We look for the pressure at which the volume per atom of ZrTiO4 (I4_1md) equals 11.18 Å³, allowing a tolerance of 0.03 Å³. The answer comes from calculations with rigid-ion Morse in LAMMPS 22 Jul 2025. Keep in mind that runs exist only for 0, 3, 6, 9 and 12 GPa, so the answer must be one of these settings.

The first run, at 0 GPa, gives 11.70 Å³.

Because pressure lowers the volume per atom, a result that is too high tells us which side to search on. The next run uses 6 GPa and gives 11.43 Å³.

The last two results, joined by a straight line, reach the target at about 11.6 GPa. Taking the nearest available setting, 12 GPa, gives 11.19 Å³.

Since this lies within the tolerance, the search is finished.